# Setting the density of RbPbBr3 (cubic perovskite) by adjusting the pressure

Which pressure brings the density of RbPbBr3 (cubic perovskite) to 4.942 g/cm³, within 0.040 g/cm³? SCAN calculations in VASP give the answer. The only available settings are 0, 2, 4 and 6 GPa.

First run at 2 GPa: 4.656 g/cm³. The value so far is too low. Since pressure raises the density, the next run uses 6 GPa, which gives 5.150 g/cm³.

The linear estimate from the last two runs is about 4.3 GPa, so the next run is at 4 GPa, the nearest setting: 4.922 g/cm³. The target, 4.942 g/cm³, is reached within tolerance, so the search ends here after three runs.